Target: a volume per atom of 7.201 Å³ for SiO2 (Pa-3), with a tolerance of 0.006 Å³. We vary the pressure and calculate each case with HSE06 in the unnamed code. Only 0, 1.5, 3 and 6 GPa are possible settings for a run here.

At 3 GPa the result is 7.183 Å³. The current value is too low, and pressure lowers the volume per atom. So the next run uses 1.5 GPa. The result is 7.212 Å³. The two neighbouring settings 1.5 GPa and 3 GPa give results on either side of 7.201 Å³, and both are outside the tolerance. 1.5 GPa is the nearer of the two, with 7.212 Å³. If we connect the two results with a straight line, it meets 7.201 Å³ at about 2.1 GPa.